**Adjusting biaxial strain in the (001) plane to set the mean nearest-neighbour distance of Ta6SiGe (Pm-3)**

The aim was a mean nearest-neighbour distance of 2.57 Å for Ta6SiGe (Pm-3), with a tolerance of 0.01 Å, reached by varying the biaxial strain in the (001) plane. All runs were done in MACE at the MACE-MPA-0 level. Runs were available for -2, -1, 0, +1 and +2 %, and only for these.

At +2 %, the starting point, the result was 2.62 Å. The result up to this point was too high, and stretching a crystal usually moves its atoms apart. The search accordingly moved to 0 %, where the value was 2.60 Å. Taking a straight line through the previous two runs, the target lay at about -3.0 %. -2 % was the nearest setting available and gave 2.57 Å. This was within the tolerance, and the search ended after three runs.